This record addresses the following question: which of 12 crystals that contain rhenium has a shear modulus of 62.27 GPa, within 4.00 GPa? The shear modulus is calculated for one candidate at a time with PET-MAD-S 1.6 in UPET. Earlier calculations give the following values of volume per atom for the candidates.

```json
[
  {"candidate": "NbRe3Te4S4", "structure": "R3m", "volume per atom (Å³)": 22.15},
  {"candidate": "AlRe3", "structure": "Fm-3m", "volume per atom (Å³)": 14.43},
  {"candidate": "TaReSi4", "structure": "C2/m", "volume per atom (Å³)": 13.55},
  {"candidate": "CsRe2BiO8", "structure": "P-3m1", "volume per atom (Å³)": 22.56},
  {"candidate": "ReWMoO9", "structure": "P3m1", "volume per atom (Å³)": 13.46},
  {"candidate": "TaNbRe2", "structure": "P2/m", "volume per atom (Å³)": 16.12},
  {"candidate": "TiTaRe2", "structure": "P2/m", "volume per atom (Å³)": 15.68},
  {"candidate": "ReWS6", "structure": "P4/mmm", "volume per atom (Å³)": 25.00},
  {"candidate": "Re3WTe4S4", "structure": "R3m", "volume per atom (Å³)": 21.53},
  {"candidate": "Zr3HfRe8", "structure": "P3m1", "volume per atom (Å³)": 17.38},
  {"candidate": "HfVRe", "structure": "Imma", "volume per atom (Å³)": 16.53},
  {"candidate": "HfReTe2S2", "structure": "Imm2", "volume per atom (Å³)": 24.59}
]
```

Earlier results for crystals that contain rhenium show that those with a larger volume per atom mostly have a lower shear modulus. This guides the choice of the next candidate.

Calculated first, TaNbRe2 has a shear modulus of 79.22 GPa. To bring the result down, a crystal with a larger volume per atom is chosen, namely Zr3HfRe8 at 17.38 Å³, and it yields 29.99 GPa. A straight line through the last two results puts the target at a volume per atom of about 16.55 Å³. Of the remaining candidates, HfVRe comes nearest (16.53 Å³) and gives 61.16 GPa. The search therefore ends with this crystal, having required three runs in total.